**The density of InAs (wurtzite) as a function of biaxial strain in the (0001) plane: locating the target**

This part of the work searches over biaxial strain in the (0001) plane for InAs (wurtzite) until its density matches 5.827 g/cm³ to within 0.010 g/cm³, using PBEsol calculations in VASP 6.6.1. The available settings are -3, -2, -1 and 0 %, and nothing in between can be run.

At 0 %, the starting point, the result is 5.576 g/cm³. So far the result is too low. Since stretching a crystal usually lowers its density, we moved to -2 % next, and that gave 5.739 g/cm³. A straight line through the last two runs reaches the target at about -3.1 %. The nearest setting we can use is -3 %, which gives 5.822 g/cm³. That is within the tolerance, so the search ends here after three runs.

The table below lists every run described above, in the order in which it was done.

| strain (%) | density (g/cm³) |
|---|---|
| 0 | 5.576 |
| -2 | 5.739 |
| -3 | 5.822 |